Here the goal is an elastic constant C13 of 31.07 GPa, to within 4.00 GPa, among 14 crystals of the NiAs type. I did the calculations one by one with PBEsol in the unnamed code.

From earlier calculations I already had the volume per atom of each candidate:

| candidate | volume per atom (Å³) |
|---|---|
| ScS | 17.36 |
| AuSi | 17.63 |
| SiGe | 17.57 |
| NbCu | 16.01 |
| ZrTe | 23.15 |
| AuSn | 22.55 |
| SrO | 16.52 |
| NiSb | 16.82 |
| SmY | 32.18 |
| AuPb | 24.80 |
| SiPb | 24.27 |
| LaI | 31.30 |
| MgTe | 25.77 |
| AlRh | 13.76 |

In earlier results for crystals of the NiAs type, the ones with a larger volume per atom mostly had a lower elastic constant C13, which is what I used here.

For AuSn, my first candidate, the elastic constant C13 is 65.73 GPa. Since the value is too high, the next choice is MgTe, whose volume per atom is larger at 25.77 Å³. The result is 28.54 GPa. So this crystal is the answer, after two runs.